# Selecting among crystals of space group C2/m by density

There are 13 crystals of space group C2/m to choose from. The aim is a density of 5.829 g/cm³, within 0.400 g/cm³. Candidates are calculated one after the other with r2SCAN in VASP. We know the mean atomic mass of each candidate in advance. The table shows these values.

| candidate | mean atomic mass (u) |
|---|---|
| W2Mo3 | 131.1 |
| Zr3Si2O10 | 32.7 |
| Zr7HfC8 | 57.1 |
| Ta2I | 162.9 |
| Y2AlN3 | 41.1 |
| Co2NiPtSi8 | 49.7 |
| Si7Sn | 39.4 |
| TaAsP | 95.6 |
| WMo3N4 | 66.0 |
| ZnGe2O3 | 43.1 |
| LaZrAl8 | 44.6 |
| V3MoSe8 | 73.4 |
| Sc2O3 | 27.6 |

We use a rule from earlier results for crystals of space group C2/m. In these crystals, the density mostly rises with the mean atomic mass. So a higher mean atomic mass points to a higher density. The first crystal tried is WMo3N4. The result is 10.891 g/cm³. Since the result is too high, the next candidate has a lower mean atomic mass. It is Zr3Si2O10, whose mean atomic mass is 32.7 u. The calculation gives 4.631 g/cm³. A linear estimate suggests a mean atomic mass of about 39.1 u. No remaining candidate is closer to this than Si7Sn, at 39.4 u. The calculation gives 3.017 g/cm³. With Si7Sn, the value moved the wrong way. The rule of thumb does not hold here. The mean atomic mass alone does not decide the result. We continue. Since the result is too low, the next candidate has a higher mean atomic mass. It is Zr7HfC8, whose mean atomic mass is 57.1 u. The calculation gives 7.286 g/cm³. A linear estimate from the last two results points to a mean atomic mass of about 51.1 u. The closest remaining candidate is Co2NiPtSi8, with 49.7 u. Its result is 6.185 g/cm³. This crystal meets the target within the tolerance. No further candidates are needed.